The question here is what pressure brings the band gap of AlB6N7 (Fmm2) to 3.03 eV, to within 0.03 eV. Calculations with PBE+D3(BJ) in VASP answer it. The settings we could run are 0, 1, 2 and 4 GPa. Nothing in between was computed.

At 0 GPa the result is 3.21 eV.

First run: an extreme setting, and the value is too high. There is nothing further out in that direction, so the search moves the other way. 2 GPa gives 2.89 eV.

A linear estimate gives about 1.1 GPa. The closest available setting is 1 GPa, with 3.04 eV.

Good enough. The search ends here, after three runs in total.

Below is the full list of runs, in the order I made them.

```json
[
  {"pressure (GPa)": 0, "band gap (eV)": 3.21},
  {"pressure (GPa)": 2, "band gap (eV)": 2.89},
  {"pressure (GPa)": 1, "band gap (eV)": 3.04}
]
```